Which biaxial strain in the (001) plane gives GaSb (zinc blende) the wanted in-plane stress

Question: at which biaxial strain in the (001) plane does the in-plane stress of GaSb (zinc blende) reach 0.84 GPa, within 0.20 GPa? Answered by calculations with r2SCAN in the unnamed code. Settings that can be run are limited to -2, -1, +1 and +2 %.

First run at -1 %: -0.96 GPa. With the value too low, +2 % is taken next, since more stretching needs more tensile stress. Obtained: 1.71 GPa. The last two runs, joined by a straight line, put the target near +1.0 %. At +1 %, the nearest setting, the result is 0.89 GPa. That meets the target 0.84 GPa within tolerance. Search stopped after three runs.